Which share of Al replaced by Ga gives the wanted mean nearest-neighbour distance for AlAs (rock salt)

The mean nearest-neighbour distance of AlAs (rock salt) should come to 2.656 Å, within 0.001 Å. The question is which share of Al replaced by Ga achieves this. Runs with PET-MAD-S 1.6 in UPET 0.3.1 are used to find out. Only 0, 25, 50, 75 and 100 % can be used. Other settings are not available for runs.

At 100 %, the first calculation gives 2.662 Å. Run one sat at the edge of the available settings. It came out too high. The remaining candidates all lie on one side. Next is 50 %. Its value is 2.645 Å. The last two runs define a straight line. It meets the target near 82 %. The run is made at 75 %, the nearest setting, and gives 2.656 Å. The target is met. The search ends here, after three runs.